We want to know at which biaxial strain in the (10-10) plane the strain normal to the plane of Ba2TaBiO6 (R-3) comes to 1.8 %, allowing a deviation of 0.2 %. Calculations with PET-OMat-S in UPET 0.3.1 give the answer. Keep in mind that the settings are fixed in advance. Only -2, -1, +1 and +2 % can be used.

A first calculation at +1 % yields -1.5 %. To correct a value that is too low, we use the fact that a crystal that is stretched in a plane usually gets thinner across it. This leads to -2 %, and the run gives 1.9 %. This meets the tolerance, and the search finishes. An interpolation between the runs places the exact value of 1.8 % near -1.91 %.